**Tuning the ionisation energy of HfO2 (P4_2/nmc) by thickness of a film with (100) faces**

The target is an ionisation energy of 6.14 eV for HfO2 (P4_2/nmc), with a tolerance of 0.02 eV. The setting varied is thickness of a film with (100) faces, and each point is calculated with PBE in GPAW 26.7.0. The accessible settings are limited to 3.6, 7.2, 10.8 and 14.4 Å.

We start at 14.4 Å and obtain 5.73 eV. Since the first run, at the extreme setting, came out too low, the search can only move in one direction. 7.2 Å comes next and gives 5.83 eV. The change was in the right direction but too small, so the next run is at 3.6 Å. It gives 6.14 eV. This meets the target within the tolerance, which ends the search.